**Finding the biaxial strain in the (010) plane at which La2TaSbO8 (Cm) reaches a given minimum direct gap**

For La2TaSbO8 (Cm), a minimum direct gap of 5.21 eV is wanted, with a tolerance of 0.01 eV. The biaxial strain in the (010) plane is changed from run to run, and the minimum direct gap is calculated each time with HSE06+D3(BJ) in the unnamed code. Before these calculations, the crystal structures had been relaxed with PBEsol. For this question, the settings at which runs can be carried out are -1, 0, +1 and +2 %, and no others.

A value of 5.18 eV is found in the first run, which is made at 0 %. The result is too low, but with only one run it is not known which way the setting should be changed. A second run is therefore made at -1 %, and 5.21 eV is obtained. The difference from the target, 5.21 eV, is now within the tolerance, so the search can be ended.